Strain along [0001] under uniaxial stress required for a target uniaxial stress in Si2Ge3Sn (P3m1)

The question considered is which strain along [0001] under uniaxial stress brings the uniaxial stress of Si2Ge3Sn (P3m1) to 0.7 GPa, with a tolerance of 0.1 GPa. It is answered by LDA calculations in GPAW 26.7.0. Calculations are available only at the following settings: -1, -0.5, +0.5 and +1 %.

The first run, at +1 %, gives 1.4 GPa.
As more stretching needs more tensile stress, and the value obtained so far was too high, the search continued with −0.5 %. The result was −0.7 GPa.
A straight line through the last two runs reaches the target at about +0.50 %. The nearest available setting is +0.5 %, which gives 0.7 GPa.
This meets the target: at +0.5 %, the value is 0.7 GPa.